### Protocol: finding a chosen maximum zone-centre phonon frequency without LO shift within a set of crystals of space group R3m

The task is to find, among 11 crystals of space group R3m, one with a maximum zone-centre phonon frequency without LO shift of 663 cm⁻¹ ± 30 cm⁻¹. Candidates are calculated one after another with PBEsol in GPAW.

Earlier calculations give the mean nearest-neighbour distance for every candidate, as the following table shows.

\begin{tabular}{lr}
\hline
candidate & mean nearest-neighbour distance (Å) \\
\hline
Zn3CdSe3S & 2.406 \\
TaGeC2 & 2.025 \\
Cd2TeSe & 2.673 \\
Ge3C & 2.125 \\
B2PN & 1.684 \\
Si3Ge & 2.366 \\
LiInTe2 & 2.702 \\
AgPO3 & 1.689 \\
In2TeC & 2.357 \\
TaVC2 & 1.978 \\
Si3Sn & 2.412 \\
\hline
\end{tabular}

In earlier results for crystals of space group R3m, those with a larger mean nearest-neighbour distance mostly had a lower maximum zone-centre phonon frequency without LO shift. This trend is used to decide which candidate to try next. Candidate 1 is B2PN, giving 989 cm⁻¹. The value is too high, so the search turns to a larger mean nearest-neighbour distance: TaGeC2, at 2.025 Å, gives 636 cm⁻¹. This crystal is the one that was looked for, so the search ends here.